The target is a volume per atom of 11.156 Å³ for Sc3Ga2InN6 (Cm), within 0.020 Å³. The corresponding biaxial strain in the (001) plane is located by a sequence of MACE-MPA-0 calculations in MACE. The set of settings at which runs are possible is limited to -1.5, -0.75, 0, +0.75 and +1.5 %.

The initial run is made at 0 % and yields 11.077 Å³.

The current value is too low. It is known that stretching a crystal usually gives it more volume. The search therefore moves to +0.75 %, which yields 11.161 Å³.

With this result inside the tolerance, the search ends.